For WMo3Se7S (single layer), the question is which biaxial strain in its plane gives an effective electron mass of 0.442 mₑ, with a tolerance of 0.006 mₑ. The runs use LAK in VASP. Calculations are available only at -2, -1, 0, +1 and +2 %.

A first run at 0 % yields 0.469 mₑ.

The value is too high, and a single run does not tell which direction to take, so a second run follows at +2 %, giving 0.427 mₑ.

The last two runs, joined by a straight line, point to about +1.3 %. The nearest setting on offer is +1 %. It gives 0.442 mₑ.

This meets the target of 0.442 mₑ within the tolerance, which ends the search.